The question for TiGeO4 (Cmmm) is at which biaxial strain in the (100) plane its density reaches 4.788 g/cm³, within 0.020 g/cm³. I am answering it with PBE+U calculations in SIESTA 5.4.2. For this question I am limited to the settings -2, -1, 0, +1 and +2 %, and I cannot place runs between them.

At 0 % I get 4.875 g/cm³. The value so far was too high. Since stretching a crystal usually lowers its density, I moved to +2 %, on the side this points to, and obtained 4.722 g/cm³. On a linear estimate through the last two runs, the target lies at about +1.1 %. I used +1 %, the nearest available, and obtained 4.798 g/cm³. Since this is within the tolerance, no further runs were needed.